### Finding the biaxial strain in the (0001) plane that gives ZnHgTeSe (R3m) a chosen mean nearest-neighbour distance

The task is to find the biaxial strain in the (0001) plane at which ZnHgTeSe (R3m) has a mean nearest-neighbour distance of 2.614 Å. A result within 0.002 Å counts. We use PBE in CP2K 2026.2. We can only run the calculation at a fixed set of settings. These are -1.2, 0, +1.2 and +2.4 %.

First try: +1.2 %. This gives 2.602 Å. We are too low at the moment. Recall that stretching a crystal usually moves its atoms apart. This points us to +2.4 %, which gives 2.615 Å. The result lies within the tolerance. The search is over after two runs.